## Determination of the biaxial strain in the (001) plane yielding a specified in-plane stress for HfSiC2 (P-4m2)

Calculations with r2SCAN in GPAW were used to find the biaxial strain in the (001) plane at which HfSiC2 (P-4m2) attains an in-plane stress of 2.809 GPa, within 0.600 GPa. Results can be obtained at -2, -1, +1 and +2 %, and at no other settings.

Initially, a value of 5.250 GPa was obtained at +2 %. The result up to this point was too high. This, together with the fact that more stretching needs more tensile stress, led to +1 % being calculated next, and 2.739 GPa was obtained. This result is within the tolerance, so the search was concluded. Exactly 2.809 GPa would be obtained at about +1.03 %, according to interpolation between the runs.